This entry searches for the strain along [100] under uniaxial stress at which YCrO3 (Pnma) has an effective hole mass of 2.177 mₑ, within 0.007 mₑ. All runs use PBEsol in VASP. Runs are available only at -0.8, 0, +0.8 and +1.6 %.

Starting at 0 % gives 2.157 mₑ.

This is below the target. To find the direction, a second run is made at +0.8 %. It gives 2.191 mₑ.

Neither 0 % nor +0.8 % gives a result within the tolerance, though 2.177 mₑ lies between the two. The best available is +0.8 %, which gives 2.191 mₑ. Interpolating linearly gives about +0.47 % for the target.